# Finding the biaxial strain in the (001) plane that gives AlInAs2 (P-4m2) a target band gap

This search asks at which biaxial strain in the (001) plane the band gap of AlInAs2 (P-4m2) reaches 1.329 eV, within 0.009 eV. HSE06@PBE calculations in GPAW answer it. The crystal structures come from an earlier relaxation with PBEsol. A run is possible at -1.2, 0, +1.2 and +2.4 %, and at no setting in between or beyond.

The search begins at 0 %, which gives 1.396 eV. Since the value is too high and one run gives no direction, the next run goes to −1.2 %. It returns 1.430 eV. The last two runs, joined by a straight line, point to about +2.4 %. The closest available setting, +2.4 %, gives 1.308 eV. The runs at 0 % and +2.4 % enclose the target. A run at +1.2 %, between the two, yields 1.355 eV. Between +1.2 % and +2.4 % the result passes the target of 1.329 eV, but both values stay outside the tolerance and no further setting is available. The best result is 1.308 eV, at +2.4 %. A straight line through the two results reaches the target at about +1.9 %.